I looked for the thickness of a film with (110) faces at which TiO2 (I4_1/amd) has an ionisation energy of 6.664 eV, allowing 0.030 eV either way, using RPBE in Quantum ESPRESSO. The crystal structures had been relaxed beforehand with PBEsol. Runs are possible only at the following settings: 4, 6.7, 9.3 and 12 Å.

The first run, at 6.7 Å, gave 6.377 eV. Since the value was too low and the direction was not yet known, I made a second run at 9.3 Å, obtaining 6.579 eV. The last step went the right way but not far enough, so I went further, to 12 Å. It gave 6.647 eV. With this result the target is met within the tolerance, after three runs.

I have collected all of these runs in the following table, in chronological order.

```json
[
  {"thickness (Å)": 6.7, "ionisation energy (eV)": 6.377},
  {"thickness (Å)": 9.3, "ionisation energy (eV)": 6.579},
  {"thickness (Å)": 12, "ionisation energy (eV)": 6.647}
]
```